## Searching crystals that contain chlorine for a target elastic constant C11

Which of 12 crystals that contain chlorine has an elastic constant C11 of 170.7 GPa, within 3.0 GPa? The elastic constant C11 is calculated with PET-OMat-S in UPET for one candidate at a time. For each candidate the volume per atom is already known from earlier work of this kind and appears in the table that follows.

| candidate | volume per atom (Å³) |
|---|---|
| KHfAsCl2 (P-6m2) | 30.60 |
| Mn2In2N3Cl3 (P-6m2) | 16.84 |
| BaHfPCl (R3m) | 25.43 |
| KBa2PCl2 (P-6m2) | 35.61 |
| Sr2PCl (R-3m) | 30.59 |
| Cs2ZrPCl (P-6m2) | 40.59 |
| VMoCl2F6 (Fm-3m) | 14.20 |
| CsTlICl (P4mm) | 48.43 |
| Na6MnCl8 (Fm-3m) | 24.23 |
| Ca2PCl (R-3m) | 25.85 |
| CsHgCl3 (cubic perovskite) | 31.49 |
| CsSnCl3 (cubic perovskite) | 35.79 |

Earlier results for crystals that contain chlorine show that those with a larger volume per atom mostly have a lower elastic constant C11. This relation guides the choice among the candidates.

The search starts with CsTlICl, which gives 18.7 GPa.

The value falls short of the target, so the search moves to a smaller volume per atom, taking VMoCl2F6 (14.20 Å³). Its result is 170.1 GPa.

With 170.1 GPa, VMoCl2F6 meets the target of 170.7 GPa. The search took two runs.